Finding the shear strain between [010] and [100] that gives VPO5 (C2/m) the wanted effective hole mass

Using GPAW with PBEsol, I searched for the shear strain between [010] and [100] at which the effective hole mass of VPO5 (C2/m) comes to 2.437 mₑ, within 0.010 mₑ. For this check, the available settings are 0, +1.5, +3 and +4.5 %, so the answer has to come from one of those.

Run 1 at 0 % comes out at 2.229 mₑ. First run: an extreme setting, and the value is too low. There is nothing further out in that direction, so the search moves the other way. +3 % gives 2.323 mₑ. That moved toward the target but fell short. The next run, at +4.5 %, gives 2.444 mₑ. With 2.444 mₑ at +4.5 %, the target is met. The search took three runs in all. If one wanted exactly 2.437 mₑ, interpolation points to about +4.41 %.